For RuMo (WC type), the volume per atom is to be brought to 14.409 Å³, within 0.020 Å³, by choice of pressure. Each run is a calculation with r2SCAN in the unnamed code. Admissible settings: 0, 2.5, 5 and 7.5 GPa. No intermediate values can be computed.

The first run, at 0 GPa, gives 14.526 Å³.

The last result is too high, and pressure lowers the volume per atom. Accordingly, 2.5 GPa is tried next. It yields 14.404 Å³.

The tolerance is met, so no further run is needed.

By interpolation between the runs, 14.409 Å³ lies at about 2.40 GPa.